# Worked example: finding the pressure at which ScGaCu2O4 (P-3m1) reaches a chosen mean nearest-neighbour distance

Let us find the pressure at which ScGaCu2O4 (P-3m1) reaches a mean nearest-neighbour distance of 1.903 Å, to within 0.002 Å. We try settings one at a time, calculating each with GPAW at the PBE level. Keep in mind that results can be obtained for 0, 3, 6 and 12 GPa only, so those are the settings we can check.

We start at 0 GPa. The result is 1.919 Å.

With the result too high, we use a piece of physics: pressure usually brings the atoms closer together. That puts the next setting at 3 GPa, and the calculation gives 1.909 Å.

A linear estimate from the last two runs puts the target at roughly 4.8 GPa. The nearest setting we can use is 6 GPa, which gives 1.899 Å.

Here the search runs out of settings. Between the neighbours 3 GPa and 6 GPa the result passes through 1.903 Å, but neither lands within the tolerance. We report 6 GPa as the closest, with 1.899 Å, and note that a straight line between the two results meets the target at about 4.8 GPa.